Dependence of the volume per atom of Cu3AuSn4 (P2/m) on biaxial strain in the (001) plane

This search determines the biaxial strain in the (001) plane that brings the volume per atom of Cu3AuSn4 (P2/m) to 20.29 Å³ (tolerance 0.01 Å³). Each run is a SevenNet-0 calculation in SevenNet 0.13.0. Runs are available only at -0.8, 0, +0.8 and +1.6 %.

Run 1 at 0 %: 20.37 Å³. The current value is too high, and stretching a crystal usually gives it more volume. This points to −0.8 % as the next setting. It gives 20.29 Å³. The result matches the target of 20.29 Å³ within the tolerance, so the search stops after two runs.